We determine the thickness of a film with (11-20) faces for which the surface energy of HfSiC2 (R3m) comes to 1.516 J/m², within 0.010 J/m², by a sequence of calculations with PET-OMAD-S in UPET 0.3.1. At settings other than 6.6, 8.2, 9.8 and 11.5 Å, no runs could be done.

Starting at 6.6 Å, one obtains 1.570 J/m². The value from the first run is too high, and that run used the extreme setting. Accordingly, the search continues on the one remaining side with 9.8 Å, which gives 1.423 J/m².

Since the results at 6.6 Å and 9.8 Å bracket the target, a run is made at 8.2 Å, which lies between them. It yields 1.510 J/m². The deviation from the target is now within the tolerance, and the search is concluded.